To establish the biaxial strain in its plane that gives SbAsTe2Se (single layer) a mean nearest-neighbour distance of 2.914 Å, within 0.002 Å, a series of MACE-MPA-0 calculations is run in MACE. Calculations are available only at 0, +1.5, +3 and +6 %.

The first run, at 0 %, gives 2.902 Å. So far the result is too low. It is known that stretching a crystal usually moves its atoms apart. The search therefore moves to +3 %, and the result there is 2.924 Å. On a linear estimate from the last two points, the target would be met at about +1.6 %. A run at +1.5 %, the nearest setting available, gives 2.913 Å. This lies within the tolerance, and no further runs are required.